This section follows a search through 9 films with (100) faces that contain palladium for a net spin moment per atom of 0.41 μB, with a tolerance of 0.04 μB, where each candidate was calculated in turn with PBEsol in VASP. The following table gathers the mean nearest-neighbour distance of the candidates, taken from earlier calculations.

```
candidate      crystal structure                     film  mean nearest-neighbour distance (Å)
NiPd(100)                   C2/m                    4.3 Å                                 2.48
Co6Pd(100)                  C2/m                    7.8 Å                                 2.36
Ni3CuPd2(100)                  –  13 Å, Cu at the surface                                 2.48
VPd3(100)                 I4/mmm                    5.7 Å                                 2.64
FeNi2Pd(100)              I4/mmm                    5.4 Å                                 2.50
EuPd2Si2(100)             I4/mmm                    4.2 Å                                 2.50
FeNi3Pd(100)                   –   7 Å, Pd at the surface                                 2.42
Ni4Pd(100)                  C2/m                    7.2 Å                                 2.40
NiPdPt3(100)                   –   8 Å, Ni at the surface                                 2.58
```

Since earlier results for films with (100) faces that contain palladium mostly pair a larger mean nearest-neighbour distance with a smaller net spin moment per atom, candidates were chosen with this in mind.

The first calculation, for Ni4Pd(100), gives a net spin moment per atom of 0.63 μB. To bring the value down, the search moves to a larger mean nearest-neighbour distance and takes FeNi3Pd(100) (2.42 Å), which gives 1.00 μB. The value for FeNi3Pd(100) runs counter to the rule of thumb and moves away from the target, so the mean nearest-neighbour distance alone does not settle the matter, and the search continues. Since the result lies above the target, the next candidate has a larger mean nearest-neighbour distance. It is FeNi2Pd(100), at 2.50 Å, and it gives 1.20 μB. Against the expected trend, the result for FeNi2Pd(100) lies further from the target, a sign that more than the mean nearest-neighbour distance matters. The search proceeds. Being too high, the result leads to VPd3(100), a candidate with a larger mean nearest-neighbour distance of 2.64 Å. Its calculation gives 0.40 μB. The value is close enough to 0.41 μB to identify this crystal as the one sought, after four runs.